From a set of 12 films with (110) faces, a crystal with an electron affinity of 1.723 eV, allowing a deviation of 0.100 eV, is to be found. Each candidate is calculated individually in GPAW 26.7.0 at the PBEsol level. The following table lists the mean nearest-neighbour distance of every candidate, as known from earlier calculations.

```
candidate       crystal structure    film  mean nearest-neighbour distance (Å)
Ca3BN3(110)                P4/mmm   5.0 Å                                1.869
Rb2IBr(110)                P4/mmm   7.1 Å                                3.440
GeO2(110)                   I-42d   5.4 Å                                1.720
Ta2O5(110)                   Cmmm   3.7 Å                                1.887
CaSe(110)               rock salt  10.4 Å                                2.875
BaTe(110)               rock salt   4.9 Å                                3.285
InN(110)              zinc blende   7.0 Å                                2.101
MgZnSe2(110)                I-42d   8.2 Å                                2.431
Mg2Si(110)           antifluorite  11.2 Å                                2.704
Ba2CaMoO6(110)              Fm-3m  11.8 Å                                2.111
Li2S(110)            antifluorite   4.0 Å                                2.378
KInS2(110)                  I-42d  10.1 Å                                2.581
```

Candidates are selected using a trend found in earlier results for films with (110) faces: those with a larger mean nearest-neighbour distance mostly have a smaller electron affinity.

A first calculation is made for Ba2CaMoO6(110), yielding 2.925 eV.

This result is above the target, so a crystal with a larger mean nearest-neighbour distance is taken next: Mg2Si(110), whose mean nearest-neighbour distance is 2.704 Å. It gives 3.726 eV.

The calculation of Mg2Si(110) does not follow the rule of thumb, as the result moved away from the target. Other factors besides the mean nearest-neighbour distance are thus involved, and the search continues. A larger mean nearest-neighbour distance is sought in the next candidate because the last result lies above the target. This leads to Rb2IBr(110), with 3.440 Å, which gives 1.653 eV.

The target is thereby met within the tolerance, and this crystal is taken as the one looked for.